### Search for the pressure that gives PtSi (Pnma) a target density

The question is at which pressure the density of PtSi (Pnma) reaches 12.726 g/cm³, within 0.040 g/cm³. Calculations with PET-OMAD-S in UPET 0.3.1 answer it. No runs can be made at settings other than 0, 4, 8 and 12 GPa.

The first run is made at 0 GPa. It gives 12.462 g/cm³.

The last result was too low. It follows from physics that pressure raises the density. The search accordingly proceeds to 4 GPa. The run gives 12.717 g/cm³. This lies within the tolerance. The search ends after two runs.